For 12 crystals that contain aluminium, the aim is to find one with a Debye temperature of 408 K (tolerance 8 K). The Debye temperature was obtained one candidate at a time, using PET-OMat-S in UPET 0.3.1. For each candidate, the mean atomic mass is already available:

```
candidate    structure  mean atomic mass (u)
Al4Ni2AgRu        R-3m                 54.28
Al3NiCuRu         Amm2                 50.71
AlCoCuPt          P4mm                 86.14
AlBSbAs           Pmm2                 58.62
Al2Se3            Immm                 58.18
Ti2AlCu         I4/mmm                 46.57
AlGaPN              Pm                 35.42
GaAlAs2         Pmn2_1                 61.64
Ti2AlCu           Pmmm                 46.57
Ti4AlCN4           R3m                 28.65
Al2CoNi           Pmm2                 42.90
Sc3Al3Ga2Pt      P-62m                 61.15
```

The choice was guided by a trend seen in earlier results for crystals that contain aluminium: a higher mean atomic mass mostly comes with a lower Debye temperature.

The first candidate is GaAlAs2, for which a Debye temperature of 347 K is obtained.

This is too low, so a crystal with a lower mean atomic mass is taken next: Al4Ni2AgRu, with a mean atomic mass of 54.28 u. It gives 411 K.

For Al4Ni2AgRu, 411 K is obtained, close enough to 408 K, so the search ends after two runs.